# Searching crystals of space group Pa-3 for a target mean nearest-neighbour distance

Using rev-vdW-DF2 in VASP, I calculate the mean nearest-neighbour distance of 14 crystals of space group Pa-3 one at a time until one gives 2.70 Å within 0.03 Å. I already have the mean atomic mass for every candidate, as listed here.

```
candidate  mean atomic mass (u)
ReTe2                     147.1
PtSb2                     146.2
MnS2                       39.7
FeTe2                     103.7
WSe2                      113.9
Te2C                       89.1
CrSe2                      70.0
SiSe2                      62.0
NbS2                       52.3
MoSe2                      84.6
MgSe2                      60.7
CrS2                       38.7
GeS2                       45.6
N                          14.0
```

Among crystals of space group Pa-3, those with a higher mean atomic mass have mostly shown a larger mean nearest-neighbour distance in earlier results. I relied on this when selecting candidates.

For FeTe2, the first candidate, I get 2.58 Å.

To bring the value up, I pick WSe2, with a higher mean atomic mass (113.9 u), and get 2.55 Å.

Contrary to the rule of thumb, WSe2 took the value further from the target. The mean atomic mass clearly does not decide everything, and I go on. To bring the value up, I pick PtSb2, with a higher mean atomic mass (146.2 u), and get 2.70 Å.

It matches the target of 2.70 Å, so the search ends with this crystal.